We seek the pressure at which Mg3Sb2 (P-3m1) has a lattice parameter a of 4.46 Å, to within 0.01 Å. The lattice parameter a is calculated with revTPSS using VASP. Consider only 0, 1, 2, 3 and 4 GPa, since runs at any other setting are not possible here.

The first run, at 3 GPa, gives 4.49 Å.

With the value too high, the next setting is chosen on the side indicated by the fact that pressure usually shortens the lattice parameters. This is 4 GPa, and the result is 4.46 Å. The result is within the tolerance of the target value, so no further run is needed. The search took two runs.